This section searches 12 films with (0001) faces for one with an ionisation energy of 2.7 eV within 0.1 eV. Each candidate's ionisation energy is calculated in turn with HSE06@PBE, using GPAW 26.7.0. Prior to these calculations, all structures had been relaxed using PBEsol.

The candidates and their band gap, as obtained in earlier calculations, are tabulated below.

| candidate | crystal structure | film | band gap (eV) |
|---|---|---|---|
| Ga3NO3(0001) | P6_3/m | 6.2 Å | 3.01 |
| Si3F(0001) | – | 10 Å, H-capped, F at the surface | 1.31 |
| YIn3O6(0001) | – | 10 Å, Y at the surface | 3.31 |
| Y3GaO6(0001) | – | 10 Å, Ga at the surface | 5.52 |
| Bi2O3(0001) | R-3c | 4.6 Å | 2.86 |
| SiO2(0001) | P3_121 | 5.5 Å | 5.32 |
| AlGaO3(0001) | R-3 | 8.8 Å | 5.52 |
| Si3Cl(0001) | – | 10 Å, H-capped, Cl at the surface | 1.35 |
| K3Sb(0001) | P6_3/mmc | 16.0 Å | 1.00 |
| Al2O3(0001) | R-3c | 6.5 Å | 6.81 |
| Lu2O3(0001) | P-3m1 | 16.9 Å | 5.84 |
| Ga2Se3(0001) | P6_122 | 12.8 Å | 1.97 |

For films with (0001) faces, previous results indicate that the ionisation energy is mostly higher where the band gap is larger, and the search makes use of this.

1. Starting with Si3F(0001) gives an ionisation energy of 6.6 eV.
2. This is too high, so a crystal with a smaller band gap comes next: K3Sb(0001), whose band gap is 1.00 eV. It gives 2.7 eV.

This is the crystal that was sought, and the search ends here.